Which of 12 crystals of space group R-3c has a bulk modulus of 193 GPa, within 5 GPa? The bulk modulus is calculated with PBEsol in the unnamed plane-wave code, one candidate at a time. Known formation energy of the candidates, from earlier calculations, is listed below.

```
candidate  formation energy (eV/atom)
CuAg2Sn3                       0.0013
Ga2O3                         -1.9260
LiWO3                         -2.1812
MgCO3                         -2.1233
Al2O3                         -3.0988
NiAu2Sn3                      -0.2042
AgAu2Sn3                      -0.1493
LiBiO3                        -1.2457
Lu2O3                         -3.5693
AlInO3                        -2.2848
In2O3                         -1.6248
CuPd2Sn3                      -0.3877
```

Earlier results for crystals of space group R-3c show that those with a higher formation energy mostly have a lower bulk modulus. This guides the choice here.

The search starts with CuPd2Sn3, which gives 113 GPa.

That is too low, so a crystal with a lower formation energy is next: LiWO3, at -2.1812 eV/atom. It gives 151 GPa.

Below the target. A lower formation energy is tried with Al2O3 (-3.0988 eV/atom), which gives 242 GPa.

A straight line through the last two results puts the target at a formation energy of about -2.6047 eV/atom. Of those left, AlInO3 comes nearest (-2.2848 eV/atom) and gives 195 GPa.

This is the crystal the search was for, and no further candidate is checked.